This section asks which strain along [010] under uniaxial stress gives SnSiO4 (C2) a uniaxial stress of -0.288 GPa, within 0.060 GPa. Each run is a MACE-MPA-0 calculation in MACE. The calculations are limited to a fixed set of settings, namely -1.5, -0.75, +0.75 and +1.5 %.

At +0.75 %, the starting point, the result is 0.285 GPa. It is well established that more stretching needs more tensile stress. With the current value too high, the sensible next choice is -1.5 %, and it yields -0.569 GPa.

A straight line through the last two runs reaches the target at about -0.76 %. The nearest available setting is -0.75 %, which gives -0.287 GPa. With the result inside the tolerance around the target of -0.288 GPa, the search is complete.